The question is which biaxial strain in the (001) plane gives K2BrCl (P4/mmm) a density of 2.294 g/cm³, to within 0.006 g/cm³. I answered it with PBE+D4 calculations in CP2K. Runs are only available at -1, 0, +1 and +2 %.

Starting at 0 %: 2.371 g/cm³.

The value is too high, and since stretching a crystal usually lowers its density, the next run uses +1 %. It gives 2.330 g/cm³.

A straight line through the last two runs reaches the target at about +1.9 %. The nearest available setting is +2 %, which gives 2.290 g/cm³.

That is close enough, so the search stops after three runs.